Our question is simple to state: what biaxial strain in the (001) plane brings the minimum direct gap of Ba2ZrTiO6 (Pmm2) to 2.57 eV, to within 0.01 eV? Calculations with LDA in VASP will tell us. Runs are available at 0, +1, +2 and +3 % and at no other settings.

To begin, we try 0 %. The result is 2.63 eV. The value from the first run, made at the end of the range, is too high. The remaining settings all lie on one side, so +2 % comes next. It yields 2.49 eV. Drawing a straight line through the last two results, we expect the target near +0.9 %. We run at +1 %, the closest setting we can use, and get 2.56 eV. That result is close enough to 2.57 eV, and we can stop.